**LaFeSi (P4/nmm): setting the net spin moment per atom by share of Fe replaced by Mn**

Using VASP with PBE, runs for LaFeSi (P4/nmm) at different values of share of Fe replaced by Mn are made until the net spin moment per atom comes within 0.020 μB of 0.582 μB. The geometries used here come from an earlier relaxation with PBEsol. We can run at 25, 50, 75 and 100 %, with nothing in between.

At 50 %, the first calculation returns 0.342 μB. This falls short of the target, but a single result does not fix the direction, so the second calculation is placed at 25 %. It comes out at 0.198 μB. From the last two runs, a linear estimate gives roughly 92 %. The closest setting that can be run is 100 %, and it yields 0.585 μB. This meets the tolerance. Search finished.